The question to be answered is which of 10 crystals of space group P3m1 has a band gap of 2.1 eV, within 0.1 eV. The band gap is calculated for one candidate at a time with HSE06+D3 in VASP. Earlier calculations provide the mean nearest-neighbour distance for every candidate, as given in the following table.

| candidate | mean nearest-neighbour distance (Å) |
|---|---|
| Ga8Se5S3 | 2.4104 |
| AlSnPS | 2.4197 |
| AlSiPS | 2.2791 |
| ZrWMoO8 | 1.7816 |
| Al2TeSe | 2.5423 |
| Hf2Sn2SeS7 | 2.5577 |
| Zr2Sn2SeS7 | 2.5702 |
| AlGePS | 2.3173 |
| Hf2TiSe5S | 2.5939 |
| In2TeSe | 2.7391 |

Earlier results for crystals of space group P3m1 show a tendency for a larger mean nearest-neighbour distance to go with a smaller band gap, and this tendency guides the search.

The first candidate chosen is Hf2Sn2SeS7. Its band gap is calculated as 1.5 eV. Since the result falls short of the target, the next candidate should have a smaller mean nearest-neighbour distance. Ga8Se5S3 is chosen (2.4104 Å), and 2.1 eV is obtained. The crystal sought has thus been found, after two runs.